## A survey of crystals that contain zirconium for a prescribed minimum direct gap

Among 13 crystals that contain zirconium, a crystal is sought with a minimum direct gap of 3.414 eV, within a tolerance of 0.100 eV. The minimum direct gap of each candidate is calculated in turn with LDA, using Quantum ESPRESSO 7.5.

The table below lists the formation energy of each candidate, taken from earlier calculations.

```
candidate,structure,formation energy (eV/atom)
ZrSiO4,P-4m2,-2.99
Zr2HfO6,Immm,-3.85
SrZrO3,cubic perovskite,-3.63
ZrMoO5,Pm,-2.81
ZrPCl,P-4m2,-1.01
ZrGeO4,P2_1,-2.83
ZrGeO4,Cmmm,-2.81
ZrPdGe,half-Heusler,-0.85
ZrPdSn,half-Heusler,-0.87
CaZrSeO2,P4/mmm,-2.72
ZrTiPb2O6,Pmm2,-2.72
ZrSiSe4,I4_1/amd,-0.77
ZrSi4GeN8,R3m,-1.10
```

The choice is guided by a trend in earlier results for crystals that contain zirconium: those with a higher formation energy mostly show a smaller minimum direct gap. ZrPdSn is calculated first and gives 1.038 eV. Since the value falls short of the target, the next candidate should have a lower formation energy. The choice falls on SrZrO3 (−3.63 eV/atom), which gives 3.557 eV. The result lies above the target. A candidate with a higher formation energy is therefore selected, namely ZrGeO4 (P2_1), at −2.83 eV/atom, and its calculation yields 3.430 eV. With this value, the crystal meets the target of 3.414 eV and the search is complete after three runs.